The aim is to find the biaxial strain in the (0001) plane at which MgZnSe2 (P3m1) has a mean nearest-neighbour distance of 2.481 Å, within 0.001 Å. Method: PBEsol+D3 in SIESTA. Runs are possible only at the following settings: -1, 0, +1 and +2 %.

The search starts at -1 %, with a result of 2.466 Å. The value so far is too low. Since stretching a crystal usually moves its atoms apart, the next setting is +1 %. It gives 2.482 Å.

Close enough to the target. Search finished after two runs. Between the runs, the target of 2.481 Å lies at about +0.87 %.